The task in this entry is to find, among 13 crystals that contain tin, one whose minimum direct gap is 0.41 eV within 0.10 eV. Each candidate is calculated separately with HSE06 in the unnamed code.

For each candidate, the table gives its volume per atom from earlier calculations.

```
candidate            volume per atom (Å³)
SnPb3O4 (I4mm)                       21.0
GeSnO4 (I4_1md)                      10.7
Cd2SiSnP4 (I-4)                      23.3
SnS2 (Fd-3m)                         23.6
Ca2SnO4 (Pbam)                       13.0
CdCu2SnSe3S (Cm)                     24.0
SnPb6Se7 (R-3m)                      29.1
ZnCu2SnSe2S2 (Fmm2)                  21.8
SnPb6Te7 (R-3m)                      34.2
Cu2ZnSnS4 (I-42m)                    20.2
Sn5PbTe6 (C2/m)                      32.5
MgSnAsP (R3m)                        26.4
Be2GeSnAs4 (I-4)                     20.9
```

For crystals that contain tin, earlier results show that a smaller minimum direct gap mostly comes with a larger volume per atom. This guides my choice among the candidates.

The first candidate is Cd2SiSnP4, and its minimum direct gap comes out as 1.97 eV.

That is too high, so I turn to a crystal with a larger volume per atom: Sn5PbTe6, whose volume per atom is 32.5 Å³. It gives 0.38 eV.

The search is complete after two runs, since this is the crystal sought.